At what shear strain between [110] and [001] does the band gap of In2CdSe4 (P-42m) reach 0.782 eV, to within 0.008 eV? Calculations with LDA in GPAW with local orbitals answer the question. The crystal structures had already been relaxed with PBEsol before these calculations were made. The calculations can only be run at a fixed set of settings, however: 0, +2.25, +4.5 and +6.75 %.

The opening run is made at +6.75 % and returns 0.621 eV. The search began at an extreme setting, and the result came out too low. That leaves settings on one side only. Trying +2.25 % next gives 0.765 eV. That moved in the right direction but fell short, so we go further, to 0 %, and get 0.784 eV. This falls within the tolerance of the target, and the search ends after three runs.